# Films with (11-20) faces: looking for a chosen electron affinity

Which of 11 films with (11-20) faces has an electron affinity of 5.05 eV, within 0.10 eV? We calculate the electron affinity one candidate at a time with PBEsol in VASP 6.6.1. The crystal structures used here had been relaxed beforehand with PBE. Earlier calculations give the band gap of each candidate, listed below.

| candidate | crystal structure | film | band gap (eV) |
|---|---|---|---|
| Pb2SeS(11-20) | R-3m | 4.3 Å | 1.6 |
| Al2TeC(11-20) | R3m | 5.5 Å | 0.2 |
| AlN(11-20) | wurtzite | 11.0 Å | 2.9 |
| YScO3(11-20) | P3m1 | 5.3 Å | 2.8 |
| SnPbO2(11-20) | R3m | 7.6 Å | 1.3 |
| ZnCdSeS(11-20) | P3m1 | 6.1 Å | 2.0 |
| AlInO3(11-20) | R3c | 10.4 Å | 1.7 |
| BP(11-20) | R-3m | 9.7 Å | 0.3 |
| LaLuO3(11-20) | P3m1 | 5.6 Å | 2.5 |
| AlBPN(11-20) | P3m1 | 9.5 Å | 1.6 |
| GaInSbAs(11-20) | P3m1 | 6.6 Å | 0.7 |

For films with (11-20) faces, earlier calculations suggest that the band gap and the electron affinity tend to move in opposite directions: a larger band gap mostly means a smaller electron affinity. That guides which candidate to try. First up is ZnCdSeS(11-20), with an electron affinity of 4.00 eV. That is too low, so a crystal with a smaller band gap is next: SnPbO2(11-20), whose band gap is 1.3 eV. It gives 3.34 eV. This time the rule of thumb did not hold: SnPbO2(11-20) took us further from the target. So the band gap is not all that matters here. The search goes on. To raise the value, we pick a crystal with a smaller band gap, BP(11-20) at 0.3 eV. It gives 4.99 eV. This crystal meets the requirement, which finishes the search after three runs.